### Locating the share of Cl replaced by Br at which LiCl (rock salt) reaches a set density

The aim is to find the share of Cl replaced by Br at which LiCl (rock salt) has a density of 2.57 g/cm³, to within 0.07 g/cm³. Calculations use PBEsol in SIESTA 5.4.2. Only the settings 0, 25, 50, 75 and 100 % can be computed, and the search is restricted to them.

We start at 75 % and obtain 3.27 g/cm³. Too high, but a single run does not tell us the direction. At 100 % the result is 3.59 g/cm³. From the last two runs, a linear estimate gives 20 %. At 25 %, the closest available setting, the result is 2.55 g/cm³. That meets the target of 2.57 g/cm³ within the tolerance. The search ends after three runs.